The task is to find the isotropic strain that brings the shortest interatomic distance of AlN (zinc blende) to 1.949 Å, within 0.003 Å. Each run is a calculation with r2SCAN in the unnamed plane-wave code. Runs are possible at 0, +0.5, +1, +1.5, +2, +2.5 and +3 %, and at no other setting.

A first calculation at 0 % yields 1.892 Å.
The current value is too low. We recall that stretching the lattice lengthens the bonds. This points to +1 % as the next setting, and the calculation gives 1.911 Å.
On a linear estimate, the target lies at about +3.00 %. The nearest setting we can use is +3 %. There the value is 1.949 Å.
That value falls within the tolerance, and the search stops here.